The aim is to find, among 16 crystals that contain molybdenum, a crystal whose minimum direct gap is 2.83 eV to within 0.05 eV. Each candidate is calculated in turn with HSE06@PBE using GPAW. The geometries used here come from an earlier relaxation with r2SCAN+rVV10.

Below are the candidates together with their mean atomic mass, which is known already.

| candidate | mean atomic mass (u) |
|---|---|
| WMo3Te6Se2 (P3m1) | 116.3 |
| Mo4Te5S3 (Cm) | 93.2 |
| Mo4Te7Se (Pm) | 113.0 |
| WMoTe3Se (P2_1/m) | 123.6 |
| Mo2Te3Se (P3m1) | 108.9 |
| W2Mo2Te5Se3 (P3m1) | 119.5 |
| WMo3S8 (Pmm2) | 60.7 |
| W2MoS6 (P3m1) | 72.9 |
| WMo3Se8 (Pmm2) | 92.0 |
| W2Mo2TeSe7 (Cm) | 103.3 |
| MoCl6 (Im-3m) | 44.1 |
| W2Mo2Se7S (P3m1) | 95.4 |
| WMoSe4 (P-6m2) | 99.3 |
| Mo4TeSe3S4 (Pm) | 73.0 |
| MoTe2 (R3m) | 117.0 |
| WMoS4 (P-6m2) | 68.0 |

Since earlier results for crystals that contain molybdenum show that a higher mean atomic mass mostly comes with a smaller minimum direct gap, that relation is used to decide which candidate to try.

Starting with W2Mo2Se7S, the calculation gives 1.20 eV. As the result lies below the target, the search continues with MoCl6, where the mean atomic mass is lower at 44.1 u, and obtains 2.85 eV. Since this meets the target value 2.83 eV, the search is finished.